At which strain along [11-20] under uniaxial stress does the transverse strain of CoCu2Pt2 (R3m) reach −0.5 %, within 0.1 %? Calculations with PBEsol in the unnamed plane-wave code are used to answer this question. Within this study, a crystal can be computed at -3, -1.5, +1.5 and +3 % only.

An initial run is made at −1.5 %, and it gives 0.5 %. It is well established that a crystal that is stretched in one direction usually shrinks across it. As the current result was too high, the setting +1.5 % was the sensible next choice, and it returned −0.5 %. That is close enough to the target of −0.5 %, so the search stops after two runs.